### Searching crystals of space group Pmm2 for a target formation energy

Among 12 crystals of space group Pmm2, we want one whose formation energy comes to 0.1443 eV/atom, within 0.0200 eV/atom. Calculations run one candidate at a time with rSCAN in VASP.

We already have the volume per atom for all candidates from earlier calculations. Here they are:

\begin{tabular}{lr}
\hline
candidate & volume per atom (Å³) \\
\hline
AlGaPN & 15.08 \\
Ag3Pd3Sn2 & 17.23 \\
CrFePdPt & 14.20 \\
AlGaBiAs & 27.35 \\
AlAsPN & 15.59 \\
AlBPN & 11.08 \\
PtIrSi2 & 14.05 \\
Si3GeSn4 & 27.58 \\
TaVSiGe & 15.11 \\
ZrTi2TaSi8 & 14.95 \\
TiMoN2 & 9.77 \\
CrFeNiPt & 12.84 \\
\hline
\end{tabular}

In earlier results for crystals of space group Pmm2, the ones whose volume per atom is larger mostly have a formation energy that is higher, so the volume per atom is a useful guide here.

The search begins with Ag3Pd3Sn2. Its formation energy is -0.2263 eV/atom. That is too low, so a crystal with a larger volume per atom is next: AlGaBiAs, whose volume per atom is 27.35 Å³. It gives -0.2032 eV/atom. Below the target. Si3GeSn4 has a larger volume per atom, 27.58 Å³, and gives 0.1410 eV/atom. This is the crystal we were looking for, so the search stops here.